## Matching a wanted surface energy within films that contain gallium: a computational search

Which of 15 films that contain gallium has a surface energy of 1.36 J/m², within 0.05 J/m²? We calculate the surface energy one candidate at a time with CHGNet 0.3.0 in the chgnet package. We start from the mean nearest-neighbour distance of the candidates, as found in earlier calculations.

\begin{tabular}{lrrr}
\hline
candidate & crystal structure & film & mean nearest-neighbour distance (Å) \\
\hline
LiGaTe2(110) & I-42d & 9.1 Å & 2.61 \\
GaAlN2(11-20) & R3m & 6.3 Å & 1.85 \\
Ga2PN(11-20) & P3m1 & 3.6 Å & 2.00 \\
MgAlGaO4(11-20) & R3m & 4.7 Å & 1.84 \\
Cs2GaAgF6(110) & Fm-3m & 12.7 Å & 2.19 \\
Ga3Sb2As(11-20) & P3m1 & 8.5 Å & 2.54 \\
MnGaGe(001) & P4/nmm & 5.9 Å & 2.53 \\
AlGa4As4P(010) & Cm & 4.0 Å & 2.38 \\
CaGa(100) & Cmcm & 7.9 Å & 2.86 \\
GaAl3N4(100) & Pmn2\_1 & 6.3 Å & 1.84 \\
GaIn4As5(100) & Imm2 & 8.6 Å & 2.56 \\
GaIn3P4(010) & Cm & 4.1 Å & 2.40 \\
ScAlGaN3(110) & I4mm & 8.6 Å & 2.03 \\
GaN(10-10) & wurtzite & 11.2 Å & 1.92 \\
AlGa2Sb3(100) & Imm2 & 4.4 Å & 2.59 \\
\hline
\end{tabular}

Earlier results for films that contain gallium show that those with a larger mean nearest-neighbour distance mostly have a lower surface energy, which guides our choice among them.

Our first calculation, for GaAl3N4(100), yields 1.50 J/m². To bring the value down, the search moves to a larger mean nearest-neighbour distance and takes GaN(10-10) (1.92 Å), which gives 1.01 J/m². A straight line through the last two results puts the target at a mean nearest-neighbour distance of about 1.86 Å. The closest remaining candidate is GaAlN2(11-20) (1.85 Å), which gives 1.33 J/m². The search ends here, since this crystal is the one that matches 1.36 J/m².